**Finding a target Sommerfeld coefficient among crystals that contain aluminium**

Among 11 crystals that contain aluminium, we seek one whose Sommerfeld coefficient is 1.0 mJ/(K²·mol of atoms), to within 0.1 mJ/(K²·mol of atoms). Runs in w2dynamics with PBEsol+DMFT give the Sommerfeld coefficient candidate by candidate. The geometries are those relaxed beforehand with r2SCAN. The calculations assume a paramagnet at 600 K. Each candidate already has a calculated quasiparticle mass enhancement. The values are these:

| candidate | mass enhancement |
|---|---|
| Al3CoNi2 (P-3m1) | 1.40 |
| Al2Ni2Cu3Pt3 (Pm) | 1.80 |
| AlGaCo2 (P4/mmm) | 1.44 |
| Nb2AlC (R-3m) | 1.08 |
| TiAlWMo (P4mm) | 1.11 |
| Al5Co (I4/mcm) | 1.06 |
| AlGaCo2 (Heusler) | 1.43 |
| AlGaRh2 (Heusler) | 1.08 |
| Al4Ni3Cu (Cmmm) | 1.12 |
| AlRh (CsCl type) | 1.07 |
| Al2CoNi (Heusler) | 1.52 |

The choice follows a trend seen in earlier results for crystals that contain aluminium. Those with a larger quasiparticle mass enhancement mostly have a larger Sommerfeld coefficient.

For AlRh, the first candidate, the calculation gives 0.6 mJ/(K²·mol of atoms).

That is too low, so the next candidate has a larger quasiparticle mass enhancement: Al4Ni3Cu, at 1.12. It gives 0.7 mJ/(K²·mol of atoms).

The value is too low. Next comes Al3CoNi2, with a larger quasiparticle mass enhancement of 1.40, and it gives 2.2 mJ/(K²·mol of atoms).

The search ends without a match. The results so far and the search rule place the wanted crystal at a quasiparticle mass enhancement between 1.12 and 1.40, but no untried candidate falls in that range. The closest result is that of Al4Ni3Cu, at 0.7 mJ/(K²·mol of atoms).